I search 13 crystals of space group P2 for a shear modulus of 92.74 GPa ± 5.00 GPa, calculating one candidate after another with PET-MAD-S 1.6 in UPET.

Earlier calculations supply the following formation energies for the candidates.

```
candidate     formation energy (eV/atom)
AuPdSn6Bi2                         -0.03
TaSi2Ge2PbC2                        0.46
ZrTiNb4Si12                        -0.52
TaNbSi4                            -0.50
ZrTiTa4Si12                        -0.48
ZrWGe4                             -0.18
TiTaMoSi6                          -0.47
ZrTaSi2Ge2                         -0.41
Ta2SiGe2PbC2                        0.40
TaNbGe4                            -0.26
TaNbMoSi6                          -0.46
Zr2Hf2CN2                          -1.51
Si4GeSn3                            0.14
```

I rely on a trend from earlier results for crystals of space group P2: those whose formation energy is higher mostly have a shear modulus that is lower.

1. I start with ZrTiNb4Si12, which gives 129.92 GPa.
2. That is too high, so I turn to a crystal with a higher formation energy: TaNbGe4, at -0.26 eV/atom. It gives 115.35 GPa.
3. Drawing a straight line through the last two points, I expect the target at a formation energy of roughly 0.14 eV/atom. I pick Si4GeSn3 (0.14 eV/atom) and get 34.76 GPa.
4. Fitting a straight line to the last two results gives a formation energy of about -0.15 eV/atom. The nearest candidate left is ZrWGe4, at -0.18 eV/atom, which gives 91.77 GPa.

This is the crystal I was looking for, so the search ends here.